Finding a wanted Fermi velocity among crystals that contain nitrogen

The aim is to find which of 13 crystals that contain nitrogen has a Fermi velocity of 8.098 ×10⁵ m/s, within 0.300 ×10⁵ m/s. The Fermi velocity is calculated with AM05 in Quantum ESPRESSO 7.5, one candidate at a time. Before these calculations, the structures had been relaxed with PBEsol.

For all candidates, the mean atomic mass is available in advance, as shown below.

```
candidate  structure  mean atomic mass (u)
TiRuCN          P3m1                  43.7
TiVCN         P4/mmm                  31.2
HfN        rock salt                  96.2
Hf2CN         P4/mmm                  95.7
TiVCN           P3m1                  31.2
TiNbCN          P3m1                  41.7
HfTiCN        P4/mmm                  63.1
WMoN2          P-3m1                  77.0
CrN        NiAs type                  33.0
NbN        NiAs type                  53.5
TiMoN2         P-3m1                  43.0
GaInSbN         Pmm2                  80.1
HfMoN2         P-6m2                  75.6
```

Among crystals that contain nitrogen, a higher mean atomic mass has mostly gone with a higher Fermi velocity in earlier results, and the search makes use of this.

The search begins with TiRuCN, and the calculation gives 2.984 ×10⁵ m/s.

The result lies below the target, so the search turns to Hf2CN, whose mean atomic mass of 95.7 u is higher. Its calculated value is 9.061 ×10⁵ m/s.

A straight line through the last two results places the target at a mean atomic mass of about 87.5 u. Of the remaining candidates, GaInSbN comes nearest, with 80.1 u, and it gives 7.435 ×10⁵ m/s.

The search ended without a match. Judging from the results so far and the rule that guided the search, the sought crystal should have a mean atomic mass between 80.1 u and 95.7 u, but none of the untried candidates falls in that range. The closest result, 7.435 ×10⁵ m/s, belonged to GaInSbN.